Problem: find the biaxial strain in the (0001) plane for which the strain normal to the plane of TiSe (NiAs type) equals -1.637 % within a tolerance of 0.200 %. Calculations use rev-vdW-DF2 in VASP. Consider only -2.4, -1.2, +1.2 and +2.4 %, since runs at any other setting are not possible here.

A first calculation at +1.2 % gives -0.865 %.
With the value too high, the next setting is chosen on the side indicated by the fact that a crystal that is stretched in a plane usually gets thinner across it. This is +2.4 %, and the result is -1.769 %.
The value is accepted. In total, two runs were made.